To find the pressure at which the lattice parameter c of BN (wurtzite) comes to 4.184 Å, give or take 0.002 Å, I did a series of PBEsol runs in Quantum ESPRESSO 7.5. The only settings available for runs are 0, 3, 6 and 9 GPa.

At 9 GPa the result is 4.174 Å.

The result so far is too low. Since pressure usually shortens the lattice parameters, I moved to 6 GPa, which gives 4.184 Å.

That is within the tolerance, so the search ends here.